# Searching bismuth-doped crystals for a target change in volume per atom

Search among 10 bismuth-doped crystals for a change in volume per atom of 3.84 % within 0.20 %, calculating one candidate at a time with PBE in SIESTA. Earlier calculations give the distance to the site's neighbours of each candidate:

```
candidate  crystal structure                                                               defect  mean distance to neighbours (Å)
K2Te                    Immm    Bi-doped, +1% biaxial strain in the (110) plane, cell of 24 atoms                             3.65
SiGeSn2O8               Cmmm                                           Bi-doped, cell of 24 atoms                             2.21
SrTiO3                P4/mmm    Bi-doped, +1% biaxial strain in the (001) plane, cell of 30 atoms                             2.77
Zn2Sn3O8              P6_3mc                                           Bi-doped, cell of 26 atoms                             2.44
KSrCO3F                 Amm2  Bi-doped, +2% biaxial strain in the (11-20) plane, cell of 28 atoms                             2.65
HgTe                  P3_121                                           Bi-doped, cell of 24 atoms                             2.97
SiSn3O8                  R-3                                           Bi-doped, cell of 24 atoms                             2.30
MnZn5Se6                Pmm2                                           Bi-doped, cell of 24 atoms                             2.71
NaLuS2                  R-3m                                           Bi-doped, cell of 28 atoms                             2.83
CdSnO3                   R32                                           Bi-doped, cell of 30 atoms                             2.30
```

For bismuth-doped crystals, earlier results link a larger distance to the site's neighbours mostly to a smaller change in volume per atom, which guides the next choice.

1. First candidate: Bi-doped CdSnO3, change in volume per atom 2.10 %.
2. That is too low, so the next candidate has a smaller distance to the site's neighbours: Bi-doped SiGeSn2O8, with 2.21 Å. It gives 3.86 %.

That meets the target. The search ends with this crystal after two runs.